Screening crystals of space group P-6m2 that contain nickel for a target maximum zone-centre phonon frequency without LO shift

From a set of 10 crystals of space group P-6m2 that contain nickel, a crystal with a maximum zone-centre phonon frequency without LO shift of 352.4 cm⁻¹ is sought, with a tolerance of 3.0 cm⁻¹. The maximum zone-centre phonon frequency without LO shift is computed for one candidate at a time using PET-OMAD-S in UPET.

The mean atomic mass is already known for each candidate and is listed in the following table.

| candidate | mean atomic mass (u) |
|---|---|
| NiIr11 | 181.09 |
| Ni2AsP | 55.82 |
| NiCu3 | 62.33 |
| NiIr3 | 158.84 |
| NiPtRu2 | 113.98 |
| NiIrRu2 | 113.26 |
| NiRh3 | 91.86 |
| NiRu3 | 90.48 |
| NiRu2Mo | 89.20 |
| Al3Ni | 34.91 |

Previous calculations on crystals of space group P-6m2 that contain nickel show a tendency for the maximum zone-centre phonon frequency without LO shift to be lower when the mean atomic mass is higher. This tendency informs the choice of the next candidate.

1. Starting with NiIrRu2, the result obtained is 259.4 cm⁻¹.
2. As the result is too low, a candidate with a lower mean atomic mass is taken next. For Al3Ni (34.91 u), the calculation gives 354.0 cm⁻¹.

The value agrees with the target of 352.4 cm⁻¹ within the tolerance, so this crystal is the one being looked for.